**Biaxial strain in the (11-20) plane and the volume per atom of Cd4Hg2Se5S (P3m1)**

Calculations with PBE in VASP 6.6.1 show at which biaxial strain in the (11-20) plane the volume per atom of Cd4Hg2Se5S (P3m1) comes to 29.33 Å³, within 0.03 Å³. The available settings are -0.8, 0, +0.8 and +1.6 %. No others can be used.

First, a run at 0 %. It gives 29.55 Å³. The current result is too high. Because stretching a crystal usually gives it more volume, the search turned to -0.8 %, which gave 29.34 Å³. This is close enough to the target of 29.33 Å³. The search stops here.